The question to be answered is at which biaxial strain in the (10-10) plane the strain normal to the plane of RbGeI3 (R3m) reaches -1.062 %, within 0.200 %. It is answered by calculations with PBEsol in VASP 6.6.1. It is assumed that runs are possible at -3, -1.5, +1.5 and +3 % and at no other settings.

At -1.5 %, the calculation yields 1.093 %.

The next setting is fixed by the observation that a crystal that is stretched in a plane usually gets thinner across it. As the present value is too high, the run is made at +1.5 %. It gives -1.020 %.

The required value, -1.062 %, is reproduced within the tolerance, and the search is concluded.